Which of 13 crystals that contain zirconium has an effective electron mass of 0.62 mₑ, within 0.02 mₑ? The effective electron mass is calculated with r2SCAN+D3(BJ) in VASP 6.6.1, one candidate at a time. Table of band gaps for the candidates, taken from earlier calculations:

```
candidate   structure  band gap (eV)
Zr2PtS6         P-31m           1.47
ZrPt2S6         P-31m           1.20
ZrS2           P6_3mc           1.28
ZrPtS4           P2/m           0.90
ZrNCl            R-3m           2.06
Zr2HfSe3S3       P3m1           0.91
Zr2Se3S         P-3m1           0.67
ZrHf3Se3S5         Cm           0.90
ZrHf2Se3S3       P3m1           0.51
ZrHf3Se8          P-1           0.74
ZrHf2SeS5        P3m1           0.82
ZrTiSe2S2        P3m1           0.34
Zr4HfPtS12       C2/m           1.21
```

Earlier results for crystals that contain zirconium show that those with a larger band gap mostly have a larger effective electron mass. Used this to choose the next candidate.

Began with ZrPt2S6 and got 0.93 mₑ. Result above target. Next candidate ZrHf2Se3S3, whose band gap of 0.51 eV is smaller. It gives 0.49 mₑ. Linear estimate from the last two results: target near a band gap of 0.71 eV. Closest remaining candidate is ZrHf3Se8 (0.74 eV). Result: 0.50 mₑ. Going to a larger band gap because the value is too low: ZrPtS4, band gap 0.90 eV, result 0.45 mₑ. This went the wrong way. ZrPtS4 does not follow the rule, so there is more to it than the band gap. Search continues. Going to a larger band gap because the value is too low: Zr2HfSe3S3, band gap 0.91 eV, result 0.61 mₑ. Match found: this is the crystal that was looked for. Search closed.